Using PBE in CP2K, we search 12 crystals that contain lead for one with an effective electron mass of 0.23 mₑ, allowing a deviation of 0.03 mₑ. Candidates are calculated one at a time.

From earlier calculations, the candidates have the following values of band gap.

<table>
<tr><th>candidate</th><th>structure</th><th>band gap (eV)</th></tr>
<tr><td>LiPbOF</td><td>P4/nmm</td><td>2.3</td></tr>
<tr><td>ZrHfPb2O6</td><td>Pmm2</td><td>2.2</td></tr>
<tr><td>Zn2Pb3Se2S3</td><td>Cm</td><td>1.2</td></tr>
<tr><td>PbAsO3</td><td>Fm-3m</td><td>0.3</td></tr>
<tr><td>ZrHfSn2Pb4O12</td><td>Amm2</td><td>1.9</td></tr>
<tr><td>Ti2SnPb3O9</td><td>P4mm</td><td>1.0</td></tr>
<tr><td>PbS</td><td>P6_3/mmc</td><td>1.4</td></tr>
<tr><td>Sn2PbC3</td><td>P3m1</td><td>0.4</td></tr>
<tr><td>Hg3WPb3Sb2O14</td><td>P321</td><td>1.7</td></tr>
<tr><td>TiPbSO2</td><td>P4mm</td><td>1.0</td></tr>
<tr><td>CaTi2PbO6</td><td>Imm2</td><td>2.0</td></tr>
<tr><td>Cs3Rb5Pb2Cl12</td><td>R32</td><td>4.3</td></tr>
</table>

Earlier results for crystals that contain lead show that those with a larger band gap mostly have a larger effective electron mass. We use this to guide the choice of the next candidate. A first calculation for TiPbSO2 gives 0.89 mₑ. Too high. The next choice is PbAsO3, with a smaller band gap of 0.3 eV, and it yields 0.23 mₑ. With a result this close to 0.23 mₑ, this crystal is the answer, found after two runs.